We search for the biaxial strain in the (0001) plane that brings the volume per atom of Zn2SeS (P3m1) to 21.451 Å³, with a tolerance of 0.040 Å³. Each run uses Stillinger-Weber in LAMMPS. The choice of settings is limited to -1, 0, +1 and +2 %.

We start at +1 % and obtain 21.685 Å³. It is known that stretching a crystal usually gives it more volume. The value so far is too high, so the next run uses -1 %, with a result of 21.169 Å³. From the last two runs, a linear estimate gives roughly +0.1 %. The nearest setting is 0 %, with a result of 21.425 Å³. This falls within the tolerance. The search is complete after three runs.